Tuning the mean nearest-neighbour distance of SrMg2 (P6_3/mmc) by share of Sr replaced by Ca

Using PBEsol in VASP 6.6.1, we search for the share of Sr replaced by Ca that gives SrMg2 (P6_3/mmc) a mean nearest-neighbour distance of 3.2702 Å, within 0.0060 Å. The settings available for the runs were 0, 25, 50, 75 and 100 %, and no others.

Starting with 100 %, we get 3.2290 Å. Our first run used the outermost setting there is, and the value it gave is too low. That leaves just one side to explore, so we move on to 50 %, which yields 3.2857 Å.

Going by a straight line through the last two runs, the target lies at about 64 %. So the next run is at 75 %, the nearest possible setting, which gives 3.2570 Å. The results for 50 % and 75 %, two neighbouring settings, bracket the target of 3.2702 Å, but each lies outside the tolerance. The nearest is the one for 75 %, which gives 3.2570 Å. A straight line between the two results crosses the target at about 64 %.